## Finding a chosen surface energy in one of the films with (010) faces that contain copper

Candidates: 11 films with (010) faces that contain copper. Wanted: a surface energy of 2.295 J/m², tolerance 0.050 J/m². The surface energy is computed candidate by candidate with EAM in LAMMPS. Known mean nearest-neighbour distances from earlier calculations, listed by candidate:

| candidate | crystal structure | film | mean nearest-neighbour distance (Å) |
|---|---|---|---|
| Co9Cu(010) | Amm2 | 18.8 Å | 2.487 |
| Al4Cu(010) | Immm | 7.7 Å | 2.605 |
| NiCu2Pt(010) | Cm | 7.9 Å | 2.505 |
| CoCu3Ag(010) | Imm2 | 7.3 Å | 2.536 |
| NiCu3(010) | C2/m | 3.8 Å | 2.498 |
| NiCu5(010) | C2/m | 15.1 Å | 2.531 |
| Al3Cu(010) | C2/m | 8.4 Å | 2.683 |
| Al2CuAg2(010) | Immm | 7.8 Å | 2.755 |
| CuAu(010) | C2/m | 5.5 Å | 2.583 |
| TiCu2Mo(010) | Pmn2_1 | 9.6 Å | 2.578 |
| NiCu2(010) | Immm | 14.1 Å | 2.505 |

For films with (010) faces that contain copper, earlier results link mean nearest-neighbour distance and surface energy. A larger mean nearest-neighbour distance mostly means a lower surface energy. The next candidate is chosen on that basis. Candidate 1 is NiCu3(010). The calculated surface energy is 2.531 J/m². That is too high. Next comes a crystal with a larger mean nearest-neighbour distance: NiCu5(010), at 2.531 Å. It gives 2.294 J/m². This is the crystal that was looked for. The search ends here.